The question addressed here is which share of O replaced by N gives BaSrTi2O6 (P4mm) a lattice parameter a of 3.9662 Å, to within 0.0010 Å. Runs are carried out with PET-OMat-S+D3(BJ) in UPET. It should be borne in mind that the workflow permits runs at 0, 4.17, 8.33 and 16.67 % alone.

Run one is made at 0 % and gives 3.9526 Å.

Next is 4.17 %, which gives 3.9563 Å. It was chosen because the first run, at an extreme of the range, gave a value below the target, so only one side of the range was left to search.

A straight line through the last two runs reaches the target at about 15.3 %. The nearest available setting is 16.67 %, which gives 3.9744 Å.

On a linear estimate from the two most recent runs, the target lies near 11.0 %. A run at 8.33 %, the nearest available setting, gives 3.9663 Å.

The result is within tolerance, which concludes the search.